# Finding a crystal with a chosen substitution energy among hafnium-doped crystals

Which of 11 hafnium-doped crystals had a substitution energy of -0.59 eV, within 0.08 eV? To find out, we calculated the substitution energy of one candidate at a time, using PET-MAD-S 1.6 in UPET.

Earlier calculations had given us the distance to the site's neighbours for each candidate. The table below lists them.

| candidate | crystal structure | defect | mean distance to neighbours (Å) |
|---|---|---|---|
| YB6 | Pm-3m | Hf-doped, cell of 56 atoms | 2.9776 |
| Zr3TaC4 | Pm-3m | Hf-doped, cell of 32 atoms | 2.3081 |
| TaNbC2 | P-6m2 | Hf-doped, cell of 32 atoms | 2.1972 |
| Ti3VSi4 | Pmmm | Hf-doped, cell of 32 atoms | 2.8255 |
| Ti3WO8 | Cmmm | Hf-doped, cell of 24 atoms | 2.0770 |
| TaMo | CsCl type | Hf-doped, cell of 32 atoms | 2.8312 |
| TiAs | P6_3/mmc | Hf-doped, cell of 32 atoms | 2.6493 |
| CaPt2 | cubic Laves | Hf-doped, cell of 24 atoms | 3.1648 |
| GaIn3N4 | P-43m | Hf-doped, cell of 32 atoms | 2.0761 |
| Ta2NbWMo2 | Cmm2 | Hf-doped, cell of 24 atoms | 2.8250 |
| Zr5Te4 | I4/m | Hf-doped, cell of 27 atoms | 2.9876 |

From earlier results we knew that, for hafnium-doped crystals, the substitution energy mostly rose with the distance to the site's neighbours. So when we needed a higher substitution energy, we looked at candidates with a larger distance to the site's neighbours.

Our first calculation was for Hf-doped Zr5Te4, which gave 0.48 eV. Too high. We moved to a crystal with a smaller distance to the site's neighbours and chose Hf-doped Ta2NbWMo2, at 2.8250 Å. Its result was 0.18 eV. The last two results defined a straight line, which met the target at a distance to the site's neighbours of about 2.4077 Å. We chose Hf-doped Zr3TaC4 (2.3081 Å) as the closest match and obtained -0.20 eV. We were above the target. Following the rule of thumb, we tried Hf-doped TaNbC2, whose distance to the site's neighbours of 2.1972 Å is smaller. The result was -0.57 eV. The value lay within the tolerance, so this crystal was the one, and the search was complete after four runs.